The aim was a mean nearest-neighbour distance of 2.747 Å for GeSnSe2 (Pmn2_1), within 0.010 Å, by adjusting the share of Se replaced by Te. All runs were rev-vdW-DF2 calculations in VASP. We can run at 0, 25, 50, 75 and 100 %, but not at anything in between or beyond those.

Starting at 25 %, I obtained 2.710 Å.
That is below the target. To see which way the value moves, a second run was needed, and at 50 % it gave 2.741 Å.
That falls within the tolerance, so no further runs were needed.